Selecting a crystal from crystals of two elements by its density

The question is which of 12 crystals of two elements has a density within 0.20 g/cm³ of 2.90 g/cm³. Calculations with GFN1-xTB in tblite 0.8.0 are made for one candidate after another. The following table lists the mean atomic mass, which is known for every candidate.

| candidate | mean atomic mass (u) |
|---|---|
| SiSn (Pm) | 73 |
| Si5Sn (Pm) | 43 |
| Ge5Sn (P-62m) | 80 |
| Si3C5 (P3m1) | 18 |
| TaW7 (Im-3m) | 183 |
| Ge7Sn (Pmn2_1) | 78 |
| Nb7V (P2/m) | 88 |
| Si3C (Pmma) | 24 |
| AgCl (wurtzite) | 72 |
| SiC3 (Imm2) | 16 |
| Ge2Sn3 (R-3m) | 100 |
| SiSn3 (P3m1) | 96 |

Earlier results for crystals of two elements point to a relation between mean atomic mass and density. A higher mean atomic mass mostly comes with a higher density. The search is guided by this relation.

Beginning with Ge7Sn, the calculated density is 5.17 g/cm³. The result is above the target. The next candidate, Si5Sn, has a lower mean atomic mass of 43 u and gives 3.07 g/cm³. The result meets the target of 2.90 g/cm³ within the tolerance. This crystal is the one sought, and the search ends after two runs.